This search looked for the shear strain ε_xy that brought the energy above the undeformed crystal of GaSb (zinc blende) to 5.7 meV/atom, within 0.3 meV/atom, using LDA calculations in the unnamed code. The settings open to the runs were limited to +0.29, +0.57, +0.86, +1.14, +1.43, +1.71 and +2 %.

The search began at +0.29 %, which gave 0.1 meV/atom. At this point the result was too low. It is known that the energy rises as the crystal is deformed further, so the search moved to +1.14 %. This gave 1.9 meV/atom. The step had been in the right direction but too short. A run at +1.71 %, further along, gave 4.2 meV/atom. This moved toward the target without reaching it, so the search continued in the same direction to +2 %, which gave 5.8 meV/atom. The result matched the target of 5.7 meV/atom within the tolerance, and no further runs were made.